### Searching crystals that contain oxygen for a given effective electron mass

Among 13 crystals that contain oxygen, we look for one with an effective electron mass of 0.337 mₑ ± 0.050 mₑ. Candidates are calculated one by one with BLYP in SIESTA 5.4.2. All calculations use structures relaxed earlier with r2SCAN.

From earlier calculations, the candidates have the following band gaps:

```
candidate                  band gap (eV)
HfSi2SnO8 (Imm2)                     2.9
SiGeO4 (P-3m1)                       3.7
Zr2SiGeO8 (Cm)                       3.3
Mg2Zn3O5 (Imm2)                      1.9
Zr2TiGeO8 (Cm)                       3.2
SiCO4 (P-3m1)                        1.9
Ca2GeO4 (Pbam)                       2.9
Ba3TiSn2O9 (P4/mmm)                  1.2
ZrHf2TiO8 (R3m)                      2.0
HfSi2PbO8 (Imm2)                     1.3
Ba2Bi2O5 (P2_1/c)                    2.0
PbZrO3 (cubic perovskite)            2.4
HfSi2GeO8 (P3m1)                     4.1
```

The choice uses a trend from earlier results for crystals that contain oxygen: where the band gap is larger, the effective electron mass is mostly larger.

The first candidate is PbZrO3. Its effective electron mass comes out as 0.285 mₑ. The value falls short of the target, so the choice moves to a larger band gap. HfSi2SnO8 (2.9 eV) gives 0.348 mₑ. This is the crystal sought, and the search stops here after two runs.